This entry seeks the biaxial strain in the (11-20) plane at which Au (hcp) has a volume per atom of 17.944 Å³. A deviation of 0.010 Å³ is accepted. The runs use PET-OMat-S in UPET. Runs are available only at the following settings: -1.6, -0.8, 0, +0.8 and +1.6 %.

Starting at 0 % gives a value of 17.975 Å³. The value so far is too high. It is known that stretching a crystal usually gives it more volume. The next setting is chosen on the side this points to. That setting is −0.8 %. It gives 17.943 Å³. The tolerance is met. The search is complete after two runs.